We look for the pressure that gives SrPbP (P-6m2) a volume per atom of 28.38 Å³, within 0.20 Å³. Each run is a PET-OMat-S calculation in UPET. The available settings are 0, 2, 4 and 6 GPa. No other values can be used.

The first run is at 0 GPa. It gives 29.83 Å³. The value so far is too high. Since pressure lowers the volume per atom, we move to 4 GPa. It gives 27.21 Å³.

A linear estimate from the last two runs gives about 2.2 GPa. The nearest setting available is 2 GPa. There we get 28.41 Å³. That meets the target of 28.38 Å³. No more runs are needed.